We want to know at which strain along [001] under uniaxial stress the transverse strain of Ti4NiPt3Si8 (Pm) comes to -0.44 %, give or take 0.08 %. The calculations were done with PET-OMat-S in UPET 0.3.1. I should say that runs are possible at -2, -1, +1 and +2 % and at nothing in between.

The first run was at -1 %, with a result of 0.32 %.

The value so far is too high. Since a crystal that is stretched in one direction usually shrinks across it, the next setting belongs on the side that corrects this, so I tried +1 %, which gives -0.42 %. With -0.42 % at +1 %, the target is met. In all, this took two runs.